## Search among crystals that contain tin for a given band gap

This search covers 10 crystals that contain tin, and the aim is a band gap of 0.5 eV within 0.1 eV. Candidates are calculated one by one with rev-vdW-DF2 in VASP 6.6.1. Structures used here come from an earlier relaxation with r2SCAN+rVV10.

Each candidate's mean atomic mass, known beforehand, appears in the table below.

| candidate | structure | mean atomic mass (u) |
|---|---|---|
| GeSnS3 | P2_1/c | 57.50 |
| MgGe3Sn2O6 | Pmm2 | 47.97 |
| MgGe4SnO6 | Pmm2 | 44.13 |
| HgSnSe2 | P-6m2 | 119.31 |
| MnSnSe4 | C2/m | 81.59 |
| MgGeSn4O6 | Pmm2 | 55.65 |
| MgSnSe2 | P-6m2 | 75.24 |
| VMnSn2Se8 | P-1 | 81.26 |
| ZnSnSe2 | P-6m2 | 85.51 |
| ZnSnO2 | P4mm | 54.02 |

The choice draws on earlier results for crystals that contain tin: those with a higher mean atomic mass mostly show a smaller band gap.

The first candidate is GeSnS3, with a band gap of 1.4 eV. With the result too high, ZnSnSe2 is chosen for its higher mean atomic mass of 85.51 u. It yields 0.5 eV. Here the search stops, since this crystal meets the target within the tolerance.